## Tuning the minimum direct gap of SeC2S2N2 (Pnma) by biaxial strain in the (001) plane

At which biaxial strain in the (001) plane does the minimum direct gap of SeC2S2N2 (Pnma) come to 2.001 eV, within 0.010 eV? Calculations with rVV10 in the unnamed code answer this. Runs are available only at the following settings: 0, +1.2, +2.4 and +3.6 %.

At 0 %, the starting point, the result is 2.034 eV. Since the first value, taken at one end of the available settings, was too high, the remaining candidates all lie on a single side. Next comes +2.4 %, and it gives 1.945 eV. The last two runs, joined by a straight line, give an estimate of about +0.9 %. The next run therefore goes to +1.2 %, the nearest available setting, giving 1.982 eV. Here the search runs out of settings. The result for 0 % and the result for +1.2 % sit on either side of 2.001 eV, but neither is within the tolerance. Of the two, +1.2 % comes closest with 1.982 eV. Joining the two results with a straight line reaches 2.001 eV near +0.8 %.